Sr2RuSnO6 (I4/m): steering its in-plane stress with the biaxial strain in the (001) plane

The task is to find the biaxial strain in the (001) plane at which Sr2RuSnO6 (I4/m) has an in-plane stress of −4.154 GPa, within 0.400 GPa. Calculations with MACE-MPA-0, run in MACE 0.3.16, provide the answer. The available runs cover -1.6, -0.8, +0.8 and +1.6 % and nothing in between.

Starting from +0.8 %, the calculation gives 1.684 GPa. The value so far is too high. Since more stretching needs more tensile stress, the next setting to try is −0.8 %, which gives −1.840 GPa. Treating the change between the last two runs as linear, we expect the target near −1.85 %. The run at −1.6 %, the nearest available, gives −3.877 GPa. This lies close enough to the target to end the search.